Goal: among 8 crystals that contain cadmium, find one with an effective electron mass of 0.171 mₑ (tolerance 0.010 mₑ). Each candidate is calculated separately in SIESTA 5.4.2 at the WC level. Before these calculations, all structures had been relaxed using r2SCAN.

Each candidate already has a calculated band gap. These are:

```
candidate          band gap (eV)
Al4CdO7 (C2/c)              3.09
ZnCdSiGeO6 (R3)             2.42
Cd5Te3Se2 (Cm)              0.46
MgCdSn2O6 (R3)              1.67
MgZn2CdS4 (Amm2)            1.93
Cd6TeS5 (C2)                0.84
MgZn2CdSi2O8 (C2)           2.61
CdSnO3 (R-3)                0.99
```

Choice of candidate uses a trend from earlier results: among crystals that contain cadmium, those with a larger band gap mostly have a larger effective electron mass.

Starting with MgZn2CdSi2O8, the effective electron mass comes out at 0.344 mₑ. To bring the value down, CdSnO3 is chosen (band gap 0.99 eV, smaller). Result: 0.156 mₑ. The result is below target. Next comes MgZn2CdS4, whose band gap is larger at 1.93 eV, and it gives 0.167 mₑ. It meets the target of 0.171 mₑ. This is the crystal sought.